**Screening crystals that contain thallium for a specified elastic constant C13**

Among 14 crystals that contain thallium, an elastic constant C13 of 57.76 GPa, within 2.00 GPa, is sought. Each candidate is calculated in turn with PBEsol in VASP.

The mean nearest-neighbour distance of each candidate, known from earlier calculations, is listed below.

\begin{tabular}{lrr}
\hline
candidate & structure & mean nearest-neighbour distance (Å) \\
\hline
GaTlCu2S4 & I-42m & 2.32 \\
TlCuSe2 & I-42d & 2.47 \\
GaTlAsP & R3m & 2.44 \\
YTlTe2 & R-3m & 3.14 \\
YTlS2 & R-3m & 2.84 \\
Na4TlBrCl4 & R-3m & 2.87 \\
Na2Tl & P6/mmm & 3.17 \\
TlAgHg2Te4 & I-42m & 2.78 \\
TlSiP & R3m & 2.44 \\
TlAgS2 & I-42d & 2.51 \\
NaTlO2 & R-3m & 2.34 \\
TlCdSbS & R3m & 2.67 \\
GaTlSe2 & I4/mcm & 2.63 \\
NaIn2TlC2 & P-6m2 & 2.50 \\
\hline
\end{tabular}

For crystals that contain thallium, earlier results link a larger mean nearest-neighbour distance to a lower elastic constant C13 in most cases. The choice follows this rule.

First candidate: Na4TlBrCl4. Its elastic constant C13 comes out as 18.81 GPa.

The result lies below the target, so GaTlCu2S4 is tried next, as its mean nearest-neighbour distance is smaller (2.32 Å). It gives 64.72 GPa.

Too high. Next is a crystal with a larger mean nearest-neighbour distance: GaTlAsP, at 2.44 Å. It gives 32.41 GPa.

The last two results, joined by a straight line, suggest a mean nearest-neighbour distance of about 2.35 Å. The nearest candidate still available is NaTlO2 at 2.34 Å. It gives 44.61 GPa.

No candidate was found for the target of 57.76 GPa. The expected mean nearest-neighbour distance lies between 2.32 Å and 2.34 Å, as set by the results and the search rule, and no untried candidate has a value there. GaTlCu2S4 came closest, with 64.72 GPa.